## Setting the volume per atom of YPtBi (half-Heusler) by means of biaxial strain in the (111) plane

The volume per atom of YPtBi (half-Heusler) depends on the biaxial strain in the (111) plane. The aim is a value of 23.65 Å³, within 0.06 Å³. The runs use LDA in SIESTA 5.4.2. Calculations are available only at -4.5, -3, -1.5 and 0 %.

The first run is at 0 %. It gives 24.02 Å³. A result that is too high calls for a change of setting. The change is chosen because stretching a crystal usually gives it more volume. -3 % is taken next. It yields 23.23 Å³.

The straight line through the last two points gives -1.4 %. The nearest possible setting is -1.5 %. There the value is 23.61 Å³. This is within the tolerance. The search ends here.

The following table repeats the runs from the text. Their order matches the order in which they were made.

```
strain (%)  volume per atom (Å³)
0                          24.02
-3                         23.23
-1.5                       23.61
```